At what thickness of a film with (110) faces does GaAs (zinc blende) reach an electron affinity of 3.14 eV, to within 0.03 eV? I run PBE0@PBE calculations in GPAW to answer that. These values use structures that I first relax with PBE. The available runs cover 4.1, 8.1, 12.2 and 16.3 Å, with nothing in between.

Starting at 12.2 Å, I get a value of 3.53 eV.

Too high so far, and one point does not show which way to move. A second run at 4.1 Å gives 3.14 eV.

That is within the tolerance, and the search stops here.